At which share of Mo replaced by Ta does the density of ReMo3Te4S4 (Pm) reach 7.839 g/cm³, within 0.100 g/cm³? Calculations with PBE+D3(BJ) in VASP answer this. The available settings are 0, 33.3, 66.7 and 100 %. Runs at other settings are not possible.

The search starts at 66.7 % with a result of 8.427 g/cm³. The result lies above the target, and a single run gives no direction. The run at 0 % gives 7.559 g/cm³. The linear estimate from the last two runs is about 22 %. The next run uses the nearest available setting, 33.3 %, and gives 8.110 g/cm³. No setting meets the tolerance. 0 % and 33.3 % are neighbours whose results bracket 7.839 g/cm³, and the closer of the two is 33.3 % at 8.110 g/cm³. Linear interpolation places the target near 17 %.